# Searching among crystals that contain carbon for a given Young's modulus

The task is to find, among 13 crystals that contain carbon, a crystal whose Young's modulus is 312 GPa within 10 GPa. Each candidate is calculated in turn with PET-OMat-S, using UPET. We begin with the formation energy of each candidate, known from previous calculations and set out below.

| candidate | formation energy (eV/atom) |
|---|---|
| Ga2CS (R3m) | −0.050 |
| Ta3Nb2C5 (Immm) | −0.595 |
| CrMoTe2C2 (P2/m) | 0.740 |
| Hf5CN4 (R-3m) | −1.672 |
| Mn3Cd2Ni3C2 (P4mm) | 0.013 |
| ZrHf2BCN (Pm) | −1.147 |
| Nb6CN2 (P-31m) | −0.742 |
| Fe2TeC (Pmc2_1) | 0.440 |
| Mo3Si3C5 (Cm) | 0.400 |
| ZrTaAlC (P6_3mc) | −0.645 |
| Si2Ge5C3 (R3m) | 0.469 |
| Ta4CN (P312) | −0.801 |
| TaVC2 (Imm2) | −0.212 |

Previous results for crystals that contain carbon suggest that a higher formation energy generally accompanies a lower Young's modulus. The choice of candidate is guided by this.

1. The first candidate is Mn3Cd2Ni3C2, whose Young's modulus comes out at 163 GPa.
2. The result is below the target. The next candidate should have a lower formation energy, and Ta4CN, at −0.801 eV/atom, gives 329 GPa.
3. From a linear estimate, a formation energy of about −0.718 eV/atom should hit the target. Of the remaining crystals, Nb6CN2 is closest at −0.742 eV/atom, and its result is 254 GPa.

The search closes without a result. Both the rule used to choose candidates and the values computed so far point to a formation energy in the interval from −0.801 eV/atom to −0.742 eV/atom, and no candidate left untested lies in it. Of the crystals examined, Ta4CN came closest, at 329 GPa.